Our task is to find a crystal. It should have a band gap of 4.02 eV, within 0.07 eV. The candidates are 9 crystals that contain sulfur, and we calculate them one by one with G0W0@PBE in VASP 6.6.1. The crystal structures were relaxed before these calculations. This was done with another method, PBEsol. We already know the mean atomic mass of each candidate. They are shown in the table below.

```json
[
  {"candidate": "ZrTiPb2S6", "structure": "Amm2", "mean atomic mass (u)": 74.6},
  {"candidate": "Mg4As2S", "structure": "P-6m2", "mean atomic mass (u)": 39.9},
  {"candidate": "InTlS2", "structure": "R-3m", "mean atomic mass (u)": 95.8},
  {"candidate": "ZnBeS2", "structure": "R3m", "mean atomic mass (u)": 34.6},
  {"candidate": "MgZnCdS3", "structure": "P3m1", "mean atomic mass (u)": 49.7},
  {"candidate": "ZnHgS2", "structure": "P3m1", "mean atomic mass (u)": 82.5},
  {"candidate": "Ti3SnS8", "structure": "P-4", "mean atomic mass (u)": 43.2},
  {"candidate": "LiAgS", "structure": "half-Heusler", "mean atomic mass (u)": 49.0},
  {"candidate": "ZrHfSe2S2", "structure": "C2", "mean atomic mass (u)": 82.0}
]
```

We can use earlier results for crystals that contain sulfur. In these, a higher mean atomic mass usually comes with a smaller band gap. So the mean atomic mass helps us choose.

First we calculate ZnHgS2. The result is 1.09 eV. The result is below what we want. We turn to Mg4As2S, which has a lower mean atomic mass of 39.9 u. Its calculation gives 1.30 eV. This falls short of the target. Next we look for a lower mean atomic mass. We take ZnBeS2, whose mean atomic mass is 34.6 u. It yields 4.04 eV. That is a match. The crystal meets the target of 4.02 eV, and the search ends after three runs.